## Which pressure puts the minimum optical phonon frequency of Ba2ZrSnO6 (P4/mmm) where we want it

We want the pressure at which Ba2ZrSnO6 (P4/mmm) has a minimum optical phonon frequency of 87 cm⁻¹, give or take 1 cm⁻¹. The runs below use PBE in VASP 6.6.1. You can't pick an arbitrary value here. Runs are possible only at 0, 3, 6 and 12 GPa.

The run at 0 GPa is the starting point, and it yields 82 cm⁻¹. Since the opening run sat at an extreme of the available settings and fell short, there is only one direction left to go. The next choice is therefore 3 GPa, which gives 87 cm⁻¹. That meets the target within the tolerance, and the search ends here.